# Search among bromine-doped crystals for a specified substitution energy

The aim of this search is to identify, among 10 bromine-doped crystals, one whose substitution energy equals 2.3 eV to within 0.2 eV. Each candidate was calculated individually with VASP at the PBE level. The following table lists, for each candidate, the distance to the site's neighbours established in earlier calculations.

| candidate | crystal structure | defect | mean distance to neighbours (Å) |
|---|---|---|---|
| Hf2CS | R-3m | Br-doped, cell of 28 atoms | 2.801 |
| Al2SeS | – | Br-doped, sheet, cell of 36 atoms | 2.626 |
| ZnHgTeSe | Pmm2 | Br-doped, cell of 32 atoms | 2.977 |
| S | P3_121 | Br-doped, cell of 27 atoms | 2.543 |
| Sb4Te3Se3 | P-1 | Br-doped, cell of 30 atoms | 3.103 |
| Sn2SbCl | R-3m | Br-doped, cell of 28 atoms | 3.263 |
| IrO2 | P4_2/mnm | Br-doped, cell of 24 atoms | 2.306 |
| Hf2S | P6_3/mmc | Br-doped, cell of 24 atoms | 2.748 |
| ZrTi3O8 | C222 | Br-doped, cell of 36 atoms | 2.553 |
| MgTe | wurtzite | Br-doped, −0.5% biaxial strain in the (0001) plane, cell of 36 atoms | 2.836 |

Among bromine-doped crystals, a larger distance to the site's neighbours has in earlier results mostly gone with a lower substitution energy. The selection of candidates was guided accordingly.

The calculation for Br-doped Sn2SbCl, the first candidate, gives 0.2 eV. Being below the target, this result points to a smaller distance to the site's neighbours. Br-doped ZnHgTeSe, with 2.977 Å, was therefore calculated next and gives −0.3 eV. For Br-doped ZnHgTeSe, the value departs from the target instead of approaching it. The distance to the site's neighbours alone therefore does not account for the trend. As the result falls short of the target, we turned to Br-doped ZrTi3O8, whose distance to the site's neighbours is smaller (2.553 Å). The calculated value is 4.7 eV. From the last two results, a linear estimate gives a distance to the site's neighbours of approximately 2.757 Å. Among the candidates not yet calculated, Br-doped Hf2S (2.748 Å) is nearest, and its value is 2.5 eV. The search thus ends with this crystal, whose value agrees with the target of 2.3 eV within the tolerance.